Searching crystals that contain titanium for a target Debye temperature

Among 10 crystals that contain titanium, we seek one with a Debye temperature of 356.9 K, allowing a deviation of 10.0 K. Each candidate is calculated separately with MACE-MPA-0, using MACE. Before any calculation of the target property, the mean atomic mass of every candidate was already available, as listed below.

```
candidate    structure  mean atomic mass (u)
TiNb3SiC3         P3m1                    49
TiTaMo2           Cmm2                   105
Hf2Ti2VN5       I4/mmm                    57
CaLa2TiO6       P2_1/c                    46
ZrTi4N5           I4/m                    35
Ti3TaSi2Ge2       Pmmm                    66
Ti2Ni2SiGe      Pmn2_1                    52
ZrTi2MoSi4        C2/m                    49
ZrHfTi4N6           C2                    45
Sr2TiBiO6       P4/mmm                    53
```

Since earlier results for crystals that contain titanium show that those with a higher mean atomic mass mostly have a lower Debye temperature, the mean atomic mass served as a guide in choosing the next candidate.

Calculating Sr2TiBiO6 first yields a Debye temperature of 467.1 K. That result is too high, so the next candidate is a crystal with a higher mean atomic mass: Ti3TaSi2Ge2, whose mean atomic mass is 66 u. It gives 356.2 K. With this the search ended, since this crystal meets the target of 356.9 K, after two runs in total.